### Searching crystals that contain sulfur for a chosen minimum direct gap

Using PBEsol+D3(BJ) in PySCF, we calculate the minimum direct gap of 17 crystals that contain sulfur one at a time until one reaches 0.51 eV, within 0.07 eV. Structural relaxation had been carried out beforehand with PBE+D3(BJ), and these structures were used without change. The known mean atomic mass of each candidate is shown below.

```
candidate	mean atomic mass (u)
BiSbTe2S (R3m)	123.60
In2SeS (P3m1)	85.17
Sn2SeS3 (Cm)	68.76
As4Se3S3 (Cm)	63.28
Bi4Te3Se2S (Pm)	140.87
Sn2SeS3 (P3m1)	68.76
SnS2 (CdI2 type)	60.94
InS (C2/m)	73.44
Al4TeSeS2 (P3m1)	47.33
SnSeS (C2/m)	76.58
In8Se5S3 (P3m1)	88.10
In4SeS3 (P3m1)	79.30
SnSeS (P2/m)	76.58
SnS2 (P6_3mc)	60.94
LiS2ClO2 (Imm2)	23.08
SnSeS (P3m1)	76.58
Al8Se5S3 (P3m1)	44.18
```

Earlier results for crystals that contain sulfur show that those with a higher mean atomic mass mostly have a smaller minimum direct gap. This trend guides the choice among the candidates.

1. The first candidate is SnS2 (CdI2 type), and its minimum direct gap comes out as 1.47 eV.
2. This is too high, so a crystal with a higher mean atomic mass is chosen next: BiSbTe2S, with a mean atomic mass of 123.60 u. It gives 0.16 eV.
3. Since the value is too low, we move to a crystal with a lower mean atomic mass, namely In8Se5S3 at 88.10 u. Its result is 0.22 eV.
4. That falls short of the target, which points to a lower mean atomic mass. The next candidate is InS (73.44 u), and it yields 1.33 eV.
5. Drawing a straight line through the two most recent results, the target corresponds to a mean atomic mass of roughly 84.27 u. Of the candidates left, In2SeS (85.17 u) is nearest, and its result is 0.36 eV.
6. From a linear estimate based on the last two results, the target should lie at a mean atomic mass near 83.36 u. The nearest remaining candidate, In4SeS3 at 79.30 u, gives 0.50 eV.

That crystal meets the target within the tolerance, so the search concludes here, having taken six runs.